Which of 12 crystals of space group I4/mmm that contain silicon has a volume per atom of 15.702 Å³, give or take 0.200 Å³? To answer this, we calculate the volume per atom of one candidate after another, using PBEsol in VASP 6.6.1.

Below you find the mean atomic mass of each candidate, taken as known before the search starts.

```
candidate  mean atomic mass (u)
CePd2Si2                   81.8
CrSi2                      36.1
LaIr2Si2                  115.9
Ru2MoSi6                   51.8
Co4NiSi10                  38.4
CeCu2Si2                   64.7
ScNi2Si2                   43.7
NiSi2                      38.3
CeIr2Si2                  116.1
ErNi2Si2                   68.2
Pt2Si                     139.4
YMn2Si2                    51.0
```

Among crystals of space group I4/mmm that contain silicon, earlier results show that the volume per atom is mostly larger when the mean atomic mass is higher, which gives us a sensible order in which to test the candidates.

1. We start with Ru2MoSi6, whose volume per atom comes out as 13.049 Å³.
2. The result lies below the target. Following the rule of thumb, we pick a crystal whose mean atomic mass is higher, namely CeIr2Si2 (116.1 u), and obtain 16.509 Å³.
3. The result lies above the target. Following the rule of thumb, we pick a crystal whose mean atomic mass is lower, namely CePd2Si2 (81.8 u), and obtain 17.055 Å³.
4. Against our expectation, the result for CePd2Si2 moved away from the target, a reminder that the mean atomic mass is only a rough guide. The search continues. Because the value is above the target, we look for a lower mean atomic mass and take CeCu2Si2 (64.7 u). Its result is 15.790 Å³.

With this result the search is over, because this crystal is the one being sought.